To answer at which biaxial strain in the (001) plane the mean nearest-neighbour distance of Ti2NbVN4 (Pmmm) reaches 2.0904 Å within 0.0020 Å, runs with r2SCAN in VASP are carried out. Within this work, runs are possible at -3, -2, -1 and 0 % and at no other settings.

Starting at 0 %, the calculation gives 2.0947 Å.
It is known that stretching a crystal usually moves its atoms apart. With the present value too high, the next run therefore uses -1 %, which yields 2.0848 Å.
The search ends without a match. Between -1 % and 0 %, which are neighbours among the available settings, the result passes the target of 2.0904 Å, yet both values stay outside the tolerance. Of the two, 0 % comes closest, at 2.0947 Å, and linear interpolation places the target near -0.4 %.